An effective electron mass of 0.97 mₑ is wanted, within 0.03 mₑ. The candidates are 11 crystals of space group Amm2. Each is calculated in turn, with LAK in VASP. For the structures, an earlier relaxation with r2SCAN was used.

For each candidate, minimum direct gap has already been calculated. The results are given in the table.

```
candidate,minimum direct gap (eV)
Zr2HfSiO8,4.33
SnH5CI3N2,1.03
Hf4ZnCdO10,4.21
CrMoO6,2.17
Zr2HfGeO8,3.46
Al5GaN6,3.89
GeP2H5CI3,1.73
Y5GaN6,1.31
HfTiAl4O10,3.89
Zr3HfO8,4.90
Zr3HfS8,1.47
```

Earlier results are available for crystals of space group Amm2. They show that those with a larger minimum direct gap mostly have a larger effective electron mass, and the candidates are chosen accordingly.

The search begins with Y5GaN6. It gives 0.35 mₑ.

Too low a value is found. Next comes CrMoO6, whose minimum direct gap is larger, at 2.17 eV. The result is 0.98 mₑ.

This crystal meets the requirement. The search is finished after two runs.